Find the share of Ge replaced by Hf at which Ge3SnO8 (P2) has a band gap of 1.9 eV, within 0.1 eV. The runs use PBEsol in CP2K 2026.2. Runs are possible only at 0, 33.3, 66.7 and 100 %.

The first run, at 100 %, gives 3.6 eV. Result of the first run: too high, at the end of the range. Hence the search continues on the one remaining side, with 33.3 %, which gives 1.9 eV. Close enough to 1.9 eV, within the tolerance. Done.